Among 12 crystals of space group I-4, which one has a minimum direct gap of 2.09 eV to within 0.08 eV? I find out by calculating candidates one by one with HSE06, in the unnamed plane-wave code.

The formation energy of each candidate is known from earlier calculations and is listed below.

```
candidate,formation energy (eV/atom)
HfZnCu2Se4,-0.80
AlCu2BSe4,-0.51
Be2GeSnAs4,-0.25
K2GaInS4,-1.09
Cd2SiSnP4,-0.22
AlGaTe5,-0.36
InCu2BSe4,-0.39
Li2GaInS4,-1.12
LiAgB2O4,-1.88
TlCu2BSe4,-0.26
GeSnS4,-0.39
GaCu2BSe4,-0.43
```

Among crystals of space group I-4, a higher formation energy has mostly gone with a smaller minimum direct gap in earlier results. I let this guide which candidate to try.

Beginning with LiAgB2O4, I get 5.30 eV. To bring the value down I take AlCu2BSe4, whose formation energy of -0.51 eV/atom is higher. It yields 2.65 eV. On a straight line through the last two results the target lies at a formation energy of about -0.22 eV/atom, so I go to Cd2SiSnP4, which comes nearest among the rest at -0.22 eV/atom. It yields 1.97 eV. The linear estimate through the last two points is a formation energy of -0.27 eV/atom. The nearest candidate still open is TlCu2BSe4, with -0.26 eV/atom. The result is 1.02 eV. With TlCu2BSe4 the value moved the wrong way, which shows that formation energy is not the only factor. I carry on. To bring the value up I take GaCu2BSe4, whose formation energy of -0.43 eV/atom is lower. It yields 2.12 eV. This crystal fits 2.09 eV, and it ends the search after five runs.